Among 13 crystals that contain magnesium, we look for one with a formation energy of -2.959 eV/atom within 0.100 eV/atom. rVV10 calculations in the unnamed code handle one candidate after the other.

The table below shows the volume per atom of each candidate, as found in earlier calculations.

```
candidate	volume per atom (Å³)
MgSc2Se4 (R-3m)	27.98
MgGe3O4 (Amm2)	15.21
MgHfGe2O5 (P3m1)	15.33
MgCd3Sn2S6 (P4mm)	25.71
MgGe2Br6 (P-3m1)	29.01
La2MgMnO6 (R-3)	12.00
MgO (rock salt)	9.61
MgGe2SnO5 (P3m1)	15.07
MgPbSe2 (P-6m2)	33.66
MgSnSe2 (P4/nmm)	29.42
MgZn2Hg3O6 (P3m1)	14.99
Li2Mg (cubic Laves)	19.46
MgO (wurtzite)	12.12
```

The search draws on a trend from earlier results: crystals that contain magnesium with a larger volume per atom mostly have a higher formation energy.

1. We start with MgZn2Hg3O6, whose formation energy comes out as -1.089 eV/atom.
2. To bring the value down, the next candidate is MgO (rock salt), with a smaller volume per atom of 9.61 Å³. It gives -2.917 eV/atom.

This crystal meets the target, and the search ends.